### The biaxial strain in the (010) plane that gives HfAl2PbO6 (Imm2) a chosen minimum direct gap

At which biaxial strain in the (010) plane does the minimum direct gap of HfAl2PbO6 (Imm2) come to 3.91 eV, within 0.01 eV? Calculations with SCAN in VASP answer this. The crystal structures come from an earlier relaxation with a different method, PBE. Runs are possible at -3, -2, -1 and 0 % only.

Starting at -1 %, the calculation gives 3.83 eV. This is below the target. One run does not show which way to move, so a second run follows at -2 %. It gives 3.90 eV. The value falls within the tolerance of the target, which ends the search.